Si2GeO6 (C222): mean nearest-neighbour distance against biaxial strain in the (010) plane

Runs with LDA in VASP 6.6.1 are used to find the biaxial strain in the (010) plane at which Si2GeO6 (C222) reaches a mean nearest-neighbour distance of 1.6206 Å. A deviation of up to 0.0007 Å is accepted. Runs are possible only at -2, -1, 0, +1 and +2 %.

At -2 %, the first run yields 1.6175 Å. The current value is too low. The next setting follows from physics, because stretching a crystal usually moves its atoms apart. We choose -1 %. It yields 1.6206 Å. The tolerance is met, so the search ends. It took two runs in total.